We seek the thickness of a film with (010) faces for which the calculated density of states near the Fermi level of WSiGe (Cmmm) equals 0.461 states/eV per atom within 0.005 states/eV per atom. All runs use LDA in the unnamed code. Only the settings 4, 8, 11.9 and 15.9 Å can be computed.

The search starts at 11.9 Å. The result there is 0.449 states/eV per atom. This is too low. One run does not show which direction to take, so a second run is made at 4 Å, giving 1.005 states/eV per atom. The results at 4 Å and 11.9 Å bracket the target. A run at 8 Å, between them, gives 0.461 states/eV per atom. This is within the tolerance, so the search ends.

For reference, the runs described so far are listed below in chronological order.

| thickness (Å) | DOS within 0.2 eV of the Fermi level (states/eV per atom) |
|---|---|
| 11.9 | 0.449 |
| 4 | 1.005 |
| 8 | 0.461 |